For 11 crystals that contain carbon, r2SCAN calculations in the unnamed code determine the effective electron mass one crystal at a time until one matches 0.483 mₑ within 0.010 mₑ. Each candidate already has a band gap from earlier calculations. The table collects these values.

\begin{tabular}{lrr}
\hline
candidate & structure & band gap (eV) \\
\hline
K4HfCO6 & Imm2 & 3.82 \\
SiSn5C6 & P31m & 1.73 \\
Si4PbC5 & P3m1 & 0.39 \\
Ge3C5 & P-43m & 1.33 \\
Ca3MgC8 & Immm & 2.23 \\
Si2GeCO8 & C2 & 5.53 \\
Mg3ZnC4N8 & R-3m & 2.98 \\
Si14Ge4SnC & P1 & 0.53 \\
CsCN & Amm2 & 4.70 \\
Si7PbC8 & Pm & 1.22 \\
Si7PbC8 & P3m1 & 0.36 \\
\hline
\end{tabular}

The search draws on a trend from earlier results: crystals that contain carbon with a larger band gap mostly have a larger effective electron mass.

First, we calculate Si7PbC8 (Pm) and obtain 0.271 mₑ. To raise the value, the next candidate is K4HfCO6, with a larger band gap of 3.82 eV. It gives 0.568 mₑ. A linear estimate from the last two results places the target near a band gap of 3.08 eV. The closest remaining candidate is Mg3ZnC4N8, at 2.98 eV, which yields 0.634 mₑ. The rule of thumb fails for Mg3ZnC4N8, whose result moves away from the target. Other factors besides the band gap matter. Since the value is too high, we move to a smaller band gap and calculate Ge3C5 (1.33 eV), which yields 0.316 mₑ. A linear estimate through the last two results gives a band gap of about 2.20 eV for the target. Ca3MgC8, at 2.23 eV, comes closest among those left and yields 0.478 mₑ. That matches the target of 0.483 mₑ within the tolerance, and the search ends after five runs.